Setting the band gap of GaInS2 (P-6m2) by adjusting the biaxial strain in the (0001) plane

Here the goal is a band gap of 0.61 eV for GaInS2 (P-6m2), within 0.02 eV, and the setting to vary is biaxial strain in the (0001) plane. All runs use PBE+D3 in VASP. For the structures themselves, a prior relaxation with PBE+D3(BJ) was used. Keep in mind that calculations could only be done for 0, +0.75, +1.5 and +2.25 %.

I began at 0 % and got 1.04 eV. With the first run at the end of the range already too high, the search could only move one way. Running +1.5 % gave 0.76 eV.

Based on a straight line through the previous two runs, about +2.30 % should do it. Running at +2.25 %, the nearest option, gives 0.62 eV. That matches 0.61 eV within tolerance, so the search is done.